To find which of 12 crystals of space group Pm that contain sulfur reaches a band gap of 0.92 eV to within 0.10 eV, candidates were calculated in turn using r2SCAN as implemented in VASP. Each candidate's mean atomic mass, which is known in advance, appears in the following table.

```json
[
  {"candidate": "ZnCd3S4", "mean atomic mass (u)": 66.36},
  {"candidate": "Mn2Cu4SiGeS8", "mean atomic mass (u)": 45.08},
  {"candidate": "Cd2Hg6Te6SeS", "mean atomic mass (u)": 144.06},
  {"candidate": "KNaH2S2", "mean atomic mass (u)": 21.37},
  {"candidate": "Ba2GeTeSe2S", "mean atomic mass (u)": 94.98},
  {"candidate": "Zr2SbAs3S12", "mean atomic mass (u)": 50.76},
  {"candidate": "Zn3Cd3Te4S2", "mean atomic mass (u)": 92.32},
  {"candidate": "CuAgGe2P2S2", "mean atomic mass (u)": 55.34},
  {"candidate": "LiAuH2S2", "mean atomic mass (u)": 45.01},
  {"candidate": "MgZn3SeS3", "mean atomic mass (u)": 49.45},
  {"candidate": "ZnCd3TeSe2S", "mean atomic mass (u)": 90.03},
  {"candidate": "Cd5TeSe3S", "mean atomic mass (u)": 95.86}
]
```

For crystals of space group Pm that contain sulfur, earlier calculations indicate that the band gap is mostly smaller where the mean atomic mass is higher. The search made use of this.

The initial candidate, LiAuH2S2, has a calculated band gap of 1.07 eV. As the value is above the target, MgZn3SeS3 is chosen next for its higher mean atomic mass of 49.45 u, and it gives 2.59 eV. Against the general tendency, MgZn3SeS3 lies further from the target, indicating that other factors besides the mean atomic mass play a part. As the value is above the target, Cd5TeSe3S is chosen next for its higher mean atomic mass of 95.86 u, and it gives 0.69 eV. Drawing a straight line through the last two points suggests a mean atomic mass of roughly 90.24 u, and ZnCd3TeSe2S, at 90.03 u, is the closest candidate left. Its value is 0.86 eV. Its result meets the target of 0.92 eV within the tolerance, which identifies it as the crystal sought.